The task: find the strain along [0001] under uniaxial stress at which Ta3AlC2 (P6_3/mmc) has a mean nearest-neighbour distance of 2.3017 Å, to within 0.0008 Å. Each run is an r2SCAN calculation in VASP 6.6.1. Only the settings -2.25, -1.5, -0.75 and 0 % are available for runs.

We start at 0 % and get 2.3034 Å. So far the result is too high. We know that stretching a crystal usually moves its atoms apart, so we move to -1.5 % and get 2.2956 Å. Between -1.5 % and 0 % the result crosses the target. At -0.75 %, inside that range, it is 2.2994 Å. The target of 2.3017 Å lies between the results for -0.75 % and 0 %, yet both miss the tolerance. We therefore report 0 %, the closer one, with 2.3034 Å. Drawing a line between the two results, we would reach the target near -0.32 %.